Using PBE in the unnamed code, we calculate the effective electron mass of 11 crystals of space group Cmcm one by one until a value of 0.241 mₑ, within 0.020 mₑ, turns up. From earlier calculations, the band gap of each candidate is already known:

| candidate | band gap (eV) |
|---|---|
| Ag2SiO3 | 1.03 |
| WPb3BrClO5 | 2.53 |
| Na2WO4 | 4.48 |
| MgGe2O5 | 2.15 |
| NaHO | 2.83 |
| LiH2ClO | 5.38 |
| Sc3AlGaN5 | 0.41 |
| Na2SO4 | 4.94 |
| ZnGe2O5 | 1.23 |
| InPbI3 | 1.93 |
| YGa2N3 | 0.66 |

For crystals of space group Cmcm, earlier results show that the effective electron mass is mostly larger where the band gap is larger. We let this guide the search.

Candidate one: NaHO. Result: 0.500 mₑ. The last value is too high. A smaller band gap points to InPbI3, at 1.93 eV, which gives 0.369 mₑ. Drawing a straight line through the two latest results gives a band gap of about 1.05 eV. We take Ag2SiO3, at 1.03 eV the closest of those left, and get 0.648 mₑ. Ag2SiO3 does not follow the rule of thumb: its result lies further from the target. Other things besides the band gap matter, and the search continues. As the result is too high, Sc3AlGaN5 is chosen next, its band gap of 0.41 eV being smaller. It produces 0.249 mₑ. This crystal meets the target, and the search ends after four runs.